# Ti2Al3PtRu4 (R3m): solving for the strain along [0001] under uniaxial stress that yields a given volume per atom

At what strain along [0001] under uniaxial stress does Ti2Al3PtRu4 (R3m) reach a volume per atom of 13.301 Å³, to within 0.020 Å³? To find out, we run LDA calculations in SIESTA 5.4.2 at several settings. Calculations are possible at -3, -1.5, 0, +1.5 and +3 %, and at no other settings.

The first run, at 0 %, gives 13.463 Å³. We know that stretching a crystal usually gives it more volume. With the current value too high, the workflow steps to −1.5 % and obtains 13.375 Å³.

From the last two runs, a linear estimate lands at about −2.8 %. The closest setting we have is −3 %. There the value is 13.287 Å³. This meets the target within the tolerance. The search took three runs in total.